Dependence of the energy above the undeformed crystal of CdCu2GeSe4 (I-42m) on uniaxial strain along z

Calculations with PBEsol, performed in the unnamed code, were used to establish at which uniaxial strain along z the energy above the undeformed crystal of CdCu2GeSe4 (I-42m) came to 1.2 meV/atom within a tolerance of 0.2 meV/atom. Runs were possible only at the following settings: +0.75, +1.5, +2.25 and +3 %.

The initial setting was +3 %, for which 5.1 meV/atom was obtained. The current value was too high, and because the energy rises as the crystal is deformed further, the search turned to the side this implied. At +2.25 % the result was 2.9 meV/atom. Continuing in the same direction, the next calculation was carried out at +1.5 % and gave 1.3 meV/atom. The value was within the tolerance, so the search concluded after three runs.